## Selecting from crystals that contain cadmium by minimum direct gap

The question is which of 10 crystals that contain cadmium has a minimum direct gap of 2.75 eV, within 0.08 eV. The minimum direct gap is calculated for one candidate at a time with HSE06@PBE in GPAW. The crystal structures had been relaxed with PBEsol beforehand.

For all candidates, the mean atomic mass is available beforehand, as listed below.

| candidate | structure | mean atomic mass (u) |
|---|---|---|
| Cd4HgTe5 | Cm | 128.8 |
| Al3InCd2O8 | Cm | 39.2 |
| Cd2PI | R3m | 95.7 |
| Cs2CdSe2O6 | R-3m | 57.5 |
| Mg4CdHgAs4 | Pm | 71.0 |
| Cd4HgS5 | Cm | 81.1 |
| Mg2ZnCdSe4 | Pm | 67.8 |
| MgCd5Te6 | P3m1 | 112.7 |
| Cd6Te2SeS3 | Pmm2 | 92.1 |
| Mg2Cd3SeS4 | Imm2 | 59.3 |

In earlier results for crystals that contain cadmium, the mean atomic masses and minimum direct gaps mostly move in opposite directions: a higher mean atomic mass goes with a smaller minimum direct gap. The search draws on this.

Beginning with Mg4CdHgAs4, the calculation yields a minimum direct gap of 0.65 eV. This is below the target, so a crystal with a lower mean atomic mass is taken next. The choice is Al3InCd2O8, whose mean atomic mass is 39.2 u, and it gives 2.79 eV. This satisfies the tolerance, so the crystal is the one sought. The search required two runs in total.